At which pressure does the lattice parameter c of Co2Cu (I4/mcm) reach 4.485 Å, within 0.004 Å? Calculations with PBE in VASP 6.6.1 answer this. Calculations can be done for 0, 3, 6, 9 and 12 GPa and for no other setting.

We start at 0 GPa. The result is 4.554 Å. The current value is too high. The next setting follows from physics, because pressure usually shortens the lattice parameters. We choose 3 GPa. It yields 4.530 Å. A linear estimate from the last two runs points to about 8.6 GPa. We run at 9 GPa, the closest setting available. The result is 4.486 Å. This result meets the target. The search stops after three runs.

All runs described above are listed here in order.

```
pressure (GPa)  c (Å)
0               4.554
3               4.530
9               4.486
```